The aim of this part of the work was to locate the strain along [11-20] under uniaxial stress for which the maximum atomic spin moment of Hf3CrMo2N6 (P3m1) equals 1.96 μB within a tolerance of 0.01 μB. The calculations were carried out with PBEsol in VASP. Since runs are possible only at -2, -1, 0, +1 and +2 %, the answer is restricted to these values.

At 0 %, the initial run gives 1.92 μB.

Being too low, this result called for a second run to establish the direction of change. At -1 %, we obtain 1.85 μB.

From a linear estimate through the previous two runs, the target should lie at about +0.6 %. The closest setting that can be used is +1 %, and it gives 1.96 μB.

The result is thus within the tolerance, and the search concluded after three runs in total.